Among 11 films with (11-20) faces, the task is to find one with a surface energy of 1.10 J/m², within 0.08 J/m². Candidates were run with PET-OMAD-S+D3(BJ) in UPET, one by one.

The mean nearest-neighbour distance of each candidate is known from earlier calculations and listed below.

| candidate | crystal structure | film | mean nearest-neighbour distance (Å) |
|---|---|---|---|
| Al4C3(11-20) | R-3m | 8.4 Å | 1.9483 |
| AlGeP(11-20) | P3m1 | 3.9 Å | 2.3268 |
| Zn2SeS(11-20) | P3m1 | 3.9 Å | 2.2751 |
| MgTe(11-20) | wurtzite | 9.2 Å | 2.7250 |
| Al2GaP3(11-20) | P3m1 | 9.7 Å | 2.3243 |
| CdSnO3(11-20) | R-3 | 11.0 Å | 2.0660 |
| MgZnO2(11-20) | R-3m | 6.1 Å | 2.0000 |
| AlN(11-20) | wurtzite | 9.3 Å | 1.8407 |
| SrIn2P2(11-20) | P6_3/mmc | 6.1 Å | 2.5896 |
| YScInN3(11-20) | P3m1 | 10.1 Å | 2.1704 |
| Cd2SeS(11-20) | R3m | 8.4 Å | 2.4934 |

Among films with (11-20) faces, a larger mean nearest-neighbour distance has mostly gone with a lower surface energy in earlier results, and the search uses this.

The search begins with AlN(11-20), which gives 2.85 J/m². Too high, so we looked for a larger mean nearest-neighbour distance. The choice is AlGeP(11-20), whose mean nearest-neighbour distance is 2.3268 Å, and the result is 1.12 J/m². The search is finished: this is the crystal that was sought, found after two runs.